Which of 12 films that contain sulfur has a work function of 2.327 eV within 0.100 eV? To answer this, the work function was calculated candidate by candidate using PBEsol in VASP 6.6.1. The table below lists the mean nearest-neighbour distance of each candidate as known from earlier calculations.

```json
[
  {"candidate": "LiNiSO(11-20)", "crystal structure": "R3m", "film": "6.1 Å", "mean nearest-neighbour distance (Å)": 1.931},
  {"candidate": "Sn2SeS(11-20)", "crystal structure": "R-3m", "film": "6.2 Å", "mean nearest-neighbour distance (Å)": 2.793},
  {"candidate": "Ce2SO2(0001)", "crystal structure": "–", "film": "12 Å, S at the surface", "mean nearest-neighbour distance (Å)": 2.483},
  {"candidate": "NiS(001)", "crystal structure": "rock salt", "film": "14.0 Å", "mean nearest-neighbour distance (Å)": 2.201},
  {"candidate": "MgCd3S4(010)", "crystal structure": "P2_1/m", "film": "9.5 Å", "mean nearest-neighbour distance (Å)": 2.577},
  {"candidate": "RhWS2O2(010)", "crystal structure": "Cmmm", "film": "4.0 Å", "mean nearest-neighbour distance (Å)": 2.119},
  {"candidate": "NaCu4S4(11-20)", "crystal structure": "P-3m1", "film": "3.8 Å", "mean nearest-neighbour distance (Å)": 2.189},
  {"candidate": "MnCoS2(10-10)", "crystal structure": "P-3m1", "film": "5.7 Å", "mean nearest-neighbour distance (Å)": 2.223},
  {"candidate": "PbS(110)", "crystal structure": "rock salt", "film": "10.4 Å", "mean nearest-neighbour distance (Å)": 2.835},
  {"candidate": "Ni2SeS(11-20)", "crystal structure": "P-6m2", "film": "5.3 Å", "mean nearest-neighbour distance (Å)": 2.255},
  {"candidate": "LaS(001)", "crystal structure": "rock salt", "film": "14.5 Å", "mean nearest-neighbour distance (Å)": 2.851},
  {"candidate": "Ce2TeS(001)", "crystal structure": "–", "film": "12 Å, S at the surface", "mean nearest-neighbour distance (Å)": 2.924}
]
```

Among films that contain sulfur, a larger mean nearest-neighbour distance has mostly gone with a smaller work function in earlier results, and the selection was made accordingly. First, LiNiSO(11-20) was calculated. The result is 4.774 eV. The value lies above the target. MgCd3S4(010), whose mean nearest-neighbour distance is larger at 2.577 Å, was calculated next and gives 5.011 eV. MgCd3S4(010) moved the result away from the target. The mean nearest-neighbour distance thus does not fully govern the outcome, and the search was continued. Since the value exceeds the target, Ce2TeS(001) was taken next because of its larger mean nearest-neighbour distance of 2.924 Å. The result is 2.408 eV. The result matches the target of 2.327 eV within the tolerance, so this is the crystal sought.